### Tuning the lattice parameter a of K2TiMoO6 (P4/mmm) by pressure

We want the pressure at which K2TiMoO6 (P4/mmm) has a lattice parameter a of 3.8335 Å, with a tolerance of 0.0050 Å. Each run is a PET-OMat-S calculation in UPET. For this question, the set of allowed settings is fixed: 0, 5, 10, 15 and 20 GPa.

We start at 0 GPa. The result is 3.9432 Å. The next run uses 5 GPa and gives 3.9081 Å. This choice follows from two facts: the value so far is too high, and pressure usually shortens the lattice parameters. The linear estimate from the last two runs is about 15.6 GPa. At 15 GPa, the nearest available setting, the result is 3.8476 Å. The last step went the right way but not far enough. The next run is further on, at 20 GPa. It gives 3.8215 Å. The search ends without a match. The target of 3.8335 Å lies between the results for the neighbouring settings 15 GPa and 20 GPa, but neither result is within the tolerance. The closer of the two is 20 GPa, with 3.8215 Å. A straight line between the two results reaches the target at about 17.7 GPa.